This section determines the strain along [100] under uniaxial stress required for TiNbSi4 (F222) to reach a density of 4.897 g/cm³ within 0.006 g/cm³. All runs were performed in the unnamed plane-wave code at the PBE level. The runs are restricted to the settings -1.6, -0.8, 0, +0.8 and +1.6 %.

An initial calculation at 0 % resulted in 4.842 g/cm³.

It is known that stretching a crystal usually lowers its density. Because the current value is too low, -1.6 % was chosen next, and it yielded 4.897 g/cm³. The required value of 4.897 g/cm³ is reproduced within the tolerance. No further settings were tried.